I looked for the biaxial strain in the (0001) plane that gives SiSnC2 (P3m1) a density of 5.397 g/cm³, allowing 0.008 g/cm³ either way. The calculations use MACE-MPA-0 in MACE. The available runs cover -2.25, -1.5, -0.75 and 0 % and nothing in between.

The first run, at 0 %, gives 5.229 g/cm³. At this point the value was too low, and it is known that stretching a crystal usually lowers its density. Following that, I tried −0.75 %, which gave 5.285 g/cm³. A linear estimate gives about −2.25 %. The nearest available setting is −2.25 %, and there the value is 5.399 g/cm³. This lies close enough to the target of 5.397 g/cm³, and I stopped after three runs.

Below is the full set of runs mentioned above, from first to last.

| strain (%) | density (g/cm³) |
|---|---|
| 0 | 5.229 |
| −0.75 | 5.285 |
| −2.25 | 5.399 |